Using r2SCAN-L in VASP, we compute the density of states near the Fermi level of 13 crystals that contain rhodium one by one until a candidate reaches 1.27 states/eV per atom within 0.06 states/eV per atom. Earlier calculations provide the mean nearest-neighbour distance of each candidate, listed in the following table.

```
candidate   structure  mean nearest-neighbour distance (Å)
MnCoRhGe        F-43m                                2.562
Al3RhRu2       P4/mmm                                2.578
Cr3Rh           Pm-3n                                2.367
Pt3Rh      Cu3Au type                                2.785
TiRh           P4/mmm                                2.699
V7Rh            Im-3m                                2.587
Al3Ni2Rh       P4/mmm                                2.508
AuRh3            Cmmm                                2.762
NbRh3      Cu3Au type                                2.750
Ta3Rh           Pm-3n                                2.655
Pt3Rh            Cmmm                                2.785
Al3Cu2Rh       P4/mmm                                2.574
Al3RhIr2       P4/mmm                                2.593
```

The choice follows a trend from earlier results: among crystals that contain rhodium, a larger mean nearest-neighbour distance mostly comes with a higher density of states near the Fermi level.

The search begins with Al3RhIr2, which yields 0.24 states/eV per atom. A larger mean nearest-neighbour distance should raise the result, so we calculate Pt3Rh (Cu3Au type), with 2.785 Å, and find 1.87 states/eV per atom. A straight line through the last two results puts the target at a mean nearest-neighbour distance of about 2.714 Å. Of the remaining candidates, TiRh comes closest (2.699 Å) and gives 1.27 states/eV per atom. This crystal fulfils the criterion, which concludes the search.